The question considered here is the pressure at which BaSrZr2O6 (Imm2) attains a minimum direct gap of 5.582 eV, with a tolerance of 0.010 eV. Calculations with HSE06@PBE, carried out in GPAW, are used to answer it. The crystal structures had been relaxed with r2SCAN beforehand. Calculations are available only at 0, 4, 8 and 16 GPa.

Initially, a run is made at 0 GPa. It returns 5.418 eV.

A value that is too low at the very edge of the range leaves only one direction open. Accordingly, 8 GPa is tried next, with a result of 5.579 eV.

The value is thus close enough to the target of 5.582 eV, and the search concludes.